Calculations with PBE in VASP were used to find the share of Re replaced by Ru that brings the lattice parameter c of Re (hcp) to 4.47 Å within 0.01 Å. Within this data set, the setting takes the values 0, 16.7, 66.7, 83.3 and 100 % only.

The first run, at 83.3 %, gives 4.31 Å. This is below the target. A single run does not show which direction to take, so a second run was made at 66.7 %, giving 4.32 Å. The target has not yet been reached in this direction. A run further on, at 16.7 %, gives 4.43 Å. The previous change moved the value toward the target without reaching it. Continuing in the same direction, the run at 0 % gives 4.48 Å. With this result inside the tolerance, the search is complete. It required four runs.

The runs are collected below in the order in which they were made.

```
share replaced (%)  c (Å)
83.3                 4.31
66.7                 4.32
16.7                 4.43
0                    4.48
```